### Adjusting biaxial strain in the (001) plane to reach a set density of states near the Fermi level for NbO2 (I4_1/amd)

The density of states near the Fermi level of NbO2 (I4_1/amd) is to be brought to 0.211 states/eV per atom (tolerance 0.006 states/eV per atom) by varying the biaxial strain in the (001) plane. Each run uses LAK in VASP. All structures had been relaxed with r2SCAN prior to the calculations. Only the following settings are open for runs: -3, -1.5, 0, +1.5 and +3 %.

Run 1, at 0 %, gives 0.234 states/eV per atom. Too high. One run does not show which way to go, so a second run at +1.5 %: 0.264 states/eV per atom. From a linear estimate through the last two points, the target lies at about −1.2 %. The nearest setting available is −1.5 %, which gives 0.211 states/eV per atom. The target was 0.211 states/eV per atom, and this result is within tolerance. Done.